# How the pressure controls the Young's modulus of KCl (rock salt)

We want to know the pressure for which the Young's modulus of KCl (rock salt) comes to 38.38 GPa within 0.60 GPa. Calculations with PBEsol, carried out in Quantum ESPRESSO, will tell us. The set of possible settings is fixed: runs can be made at 0, 2, 4 and 8 GPa, but not at any other value.

As a starting point we take 0 GPa, and the result is 25.93 GPa. Run one took an extreme setting and fell short. Settings on one side are all that is left. Trying 2 GPa gives 30.86 GPa. The linear estimate based on the last two runs is about 5.1 GPa. Since 4 GPa is the nearest setting we have, we run there and find 34.12 GPa. A linear estimate from the last two runs puts the target at roughly 6.6 GPa. The nearest setting available is 8 GPa, which gives 38.16 GPa. This lies within the tolerance of the target, so the search ends here.

The table below lists every run described above, in the order in which it was carried out.

```
pressure (GPa)	Young's modulus (GPa)
0	25.93
2	30.86
4	34.12
8	38.16
```